For AgBr (rock salt), the share of Ag replaced by Na is sought at which the volume per atom equals 26.04 Å³ within a tolerance of 0.20 Å³. The volume per atom is calculated with PET-OMAD-S using UPET. Calculations are available only at 0, 50, 75 and 100 %.

At 0 %, the starting point, the calculation gives 22.86 Å³. A value that is too low at the very edge of the range leaves only one direction open. Accordingly, 75 % is tried next, with a result of 24.90 Å³. The change was in the right direction, though insufficient. Continuing further, a run at 100 % gives 26.11 Å³. This satisfies the tolerance. The search therefore ends, having required three runs in total.